Finding the biaxial strain in the (001) plane that gives ThIr2Si2 (P4/nmm) a chosen density

This search looks for the biaxial strain in the (001) plane that gives ThIr2Si2 (P4/nmm) a density of 13.335 g/cm³, to within 0.030 g/cm³. Each run is a PBEsol calculation in the unnamed code. Calculations are available only at -1.5, 0, +1.5 and +3 %.

A first calculation at 0 % yields 13.126 g/cm³.

The result so far was too low. Since stretching a crystal usually lowers its density, the next run used -1.5 %. It gave 13.327 g/cm³. The result lies within the tolerance. No further runs were needed.